The task is to find, among 15 crystals that contain hafnium, a crystal with a mean nearest-neighbour distance of 2.639 Å to within 0.030 Å. Each candidate is calculated in turn with PBEsol in the unnamed plane-wave code.

The table below gives the known mean atomic mass of each candidate.

| candidate | structure | mean atomic mass (u) |
|---|---|---|
| Zr3HfSi8 | Pm | 56.40 |
| Ba3Hf2Te7 | I4/mmm | 138.51 |
| Zr3HfN4 | P4/mmm | 63.52 |
| Hf2TiO6 | C222 | 55.65 |
| Ba2HfPbO6 | P4/mmm | 75.63 |
| HfTiCN | R3m | 63.09 |
| HfTaNb2C4 | P4/mmm | 74.16 |
| Mg2HfTiO6 | P4/mmm | 37.10 |
| ZrHf3S8 | P1 | 73.60 |
| Hf2TiCN2 | P3m1 | 74.15 |
| Hf3SnPb2O9 | P-3m1 | 80.84 |
| HfNbCN | P4/mmm | 74.35 |
| HfTi2VO8 | Pmm2 | 37.76 |
| ZrHfSe4 | I-4m2 | 97.60 |
| HfTi2Nb3CN5 | Cm | 52.92 |

Among crystals that contain hafnium, a higher mean atomic mass has mostly gone with a larger mean nearest-neighbour distance in earlier results, which helped direct the search. We begin with HfTaNb2C4, which gives 2.241 Å. With the result too low, the search moves to Hf3SnPb2O9, whose mean atomic mass of 80.84 u is higher, and obtains 2.190 Å. The result for Hf3SnPb2O9 moved away from the target, against the rule of thumb, so the mean atomic mass is not all that counts. The search continues. Since the result lies below the target, we turn to a crystal with a higher mean atomic mass, namely Ba3Hf2Te7 (138.51 u), which yields 2.973 Å. With the result too high, the search moves to ZrHfSe4, whose mean atomic mass of 97.60 u is lower, and obtains 2.632 Å. That places it within the tolerance, and the search concludes after four runs.